# Pressure and the volume per atom of C (Pm-3n)

The search described here concerns the pressure at which the volume per atom of C (Pm-3n) attains 7.05 Å³, allowing a deviation of 0.03 Å³. It relies on calculations with PBE, run in the unnamed code. The set of permitted settings comprises -2, -1, 0, 0.3, 0.7, 1.5, 5, 7.5 and 10 GPa and nothing beyond these.

At 0.3 GPa, the first run produces a value of 7.27 Å³. The result so far is too high. The relation that pressure lowers the volume per atom determines the side on which the search continues, and the calculation at 7.5 GPa yields 6.96 Å³. The last two runs, joined by a straight line, indicate the target at roughly 5.41 GPa. The closest setting that can be used is 5 GPa, where the result is 7.06 Å³. This agrees with the target within the tolerance, so no further calculation is required.